We look for a crystal among 8 crystals of space group R-3m that contain germanium with a band gap of 0.427 eV, to within 0.030 eV. Each candidate is calculated separately, using SCAN in VASP 6.6.1. Before these calculations, the structures had been relaxed with PBEsol.

The following table gives the known mean atomic mass of each candidate.

```
candidate,mean atomic mass (u)
Sr4CdHgGe2,101.09
Si4Ge,36.99
Si5GeN8,23.22
SiGe3,61.49
CaGe2,61.78
SiGe,50.36
Si3Ge2,45.90
HgGeTe2,132.10
```

For crystals of space group R-3m that contain germanium, earlier results suggest that the band gap is mostly smaller when the mean atomic mass is higher. The choice of candidates follows this trend. First up is SiGe, with a result of 0.779 eV. Too high, so we choose a higher mean atomic mass. The next candidate is CaGe2 (61.78 u), which gives 0.000 eV. A linear estimate based on the last two results points to a mean atomic mass of about 55.52 u. The nearest candidate still available is SiGe3, with 61.49 u. It gives 0.445 eV. That settles it after three runs: this crystal is the one we were looking for.